## Search over strain along [0001] under uniaxial stress for a prescribed volume per atom in Ti2Al3PtRu4 (R3m)

Calculations with r2SCAN in VASP were used to find the strain along [0001] under uniaxial stress that brings the volume per atom of Ti2Al3PtRu4 (R3m) to 14.07 Å³ within 0.02 Å³. The computed settings are restricted to -3, -1.5, 0, +1.5 and +3 %.

A first run was made at 0 %. It gives 13.87 Å³. It is known that stretching a crystal usually gives it more volume. As the value so far is too low, the next run used +3 % and yielded 14.06 Å³. This meets the target within the tolerance, so the search terminates.